**Which of the crystals of space group P4/mmm reaches the wanted effective electron mass**

This section follows a search through 11 crystals of space group P4/mmm for an effective electron mass of 0.40 mₑ, with a tolerance of 0.01 mₑ, where each candidate was calculated in turn with PBE in VASP 6.6.1.

Known from earlier work, the band gap of each candidate appears in the table below.

```
candidate	band gap (eV)
Mg2TaAlO6	1.698
CsPbIBr2	1.556
CsRbF2	5.086
Ba2SrHf3O9	3.594
Cs2CdPbBr6	1.406
Cs4RbBr2F3	4.021
Na2NbSbO6	0.794
Ba2Sr2TeSe3	1.961
Cs4RbI3Br2	3.536
NaSr2Ta3O10	2.140
Ba2SrZr3O9	3.167
```

Since earlier results for crystals of space group P4/mmm mostly pair a larger band gap with a larger effective electron mass, candidates were chosen with this in mind. The first calculation, for Na2NbSbO6, gives an effective electron mass of 0.24 mₑ. To raise the value, the search moves to a larger band gap and takes Ba2SrZr3O9 (3.167 eV), which gives 0.50 mₑ. A straight line through the last two results puts the target at a band gap of about 2.254 eV. Of the candidates left, NaSr2Ta3O10 comes nearest, at 2.140 eV, and it gives 0.42 mₑ. A linear estimate based on the last two results suggests a band gap of about 1.883 eV. The nearest remaining candidate is Ba2Sr2TeSe3, at 1.961 eV, with a result of 0.40 mₑ. This is the crystal that was sought, and the search ends here.